The aim is to find which of 11 crystals that contain tungsten has a Young's modulus of 493.07 GPa, within 20.00 GPa, calculating one candidate at a time with LDA in the unnamed plane-wave code. Each candidate's volume per atom, taken from earlier calculations, appears in the following table.

| candidate | volume per atom (Å³) |
|---|---|
| WMo2Sn6 (C222) | 18.7 |
| WMoO4 (Cmmm) | 10.7 |
| HfWN2 (P-6m2) | 10.6 |
| WN (NiAs type) | 9.8 |
| HfWO4 (Cmmm) | 11.6 |
| WMo (CsCl type) | 15.2 |
| WSiGe (Cmme) | 13.9 |
| Ca2WMoO8 (I-4) | 12.2 |
| Ta2WN3 (R32) | 10.2 |
| WMoSi4 (Cmmm) | 13.1 |
| WO3 (ReO3 type) | 13.5 |

Guiding the choice is a rule from earlier results for crystals that contain tungsten: as volume per atom rises, Young's modulus mostly falls. Starting with Ta2WN3, the calculation gives 576.58 GPa. Since the result is above the target, Ca2WMoO8 is chosen next for its larger volume per atom of 12.2 Å³. Its result is 88.06 GPa. Next, HfWN2 is chosen, since its volume per atom of 10.6 Å³ lies nearest to the 10.5 Å³ given by a straight line through the last two results. It gives 537.54 GPa. Joining the last two results by a straight line gives a volume per atom of about 10.8 Å³. WMoO4, with 10.7 Å³, is nearest among those left and yields 399.40 GPa. After four runs, the search has not found the wanted crystal. The results so far, together with the rule that guided the search, place its volume per atom between 10.6 Å³ and 10.7 Å³, yet none of the untried candidates falls in that range. The closest result came from HfWN2, with 537.54 GPa.